# Selection of a crystal with a given minimum direct gap from crystals that contain rubidium

Among 12 crystals that contain rubidium, one with a minimum direct gap of 3.533 eV ± 0.200 eV is to be found. HSE06 calculations in VASP 6.6.1 are made for one candidate at a time. The crystal structures had been relaxed with PBEsol before these calculations. For each candidate, the mean atomic mass is known beforehand. These values are listed here.

```
candidate            mean atomic mass (u)
RbAsF6 (R-3)                           34
RbLiTaNbO6 (R3m)                       46
Rb2Pd3Se4 (Fddd)                       90
RbAuSe (Cmcm)                         120
RbYTiO4 (I4mm)                         41
CsRbTiF6 (P3m1)                        42
RbCuO (I4/mmm)                         55
Rb2GeSnI6 (P4/mmm)                    112
CsRbSnF6 (P3m1)                        50
Rb2YCuCl6 (Fm-3m)                      54
Rb2S (antifluorite)                    68
CsRbTeI6 (F-43m)                      123
```

Earlier results for crystals that contain rubidium show that those with a higher mean atomic mass mostly have a smaller minimum direct gap. This was used to guide the choice of candidates. The search is started with RbYTiO4. Its minimum direct gap is found to be 4.236 eV. Since the value is too high, a higher mean atomic mass is looked for. CsRbSnF6 (50 u) is chosen and gives 7.846 eV. For CsRbSnF6, the value moved away from the target, contrary to the rule of thumb. The mean atomic mass is therefore not the only factor, and the search goes on. Since the value is too high, a higher mean atomic mass is looked for. Rb2GeSnI6 (112 u) is chosen and gives 0.175 eV. Fitting a straight line to the last two results gives a mean atomic mass of about 85 u. So Rb2Pd3Se4 is next, at 90 u. Its result is 2.018 eV. The linear estimate from the last two results is a mean atomic mass of about 72 u. The remaining candidate nearest to that is Rb2S, at 68 u, and it gave 3.446 eV. With 3.446 eV, Rb2S lies within the tolerance, and the search ends after five runs.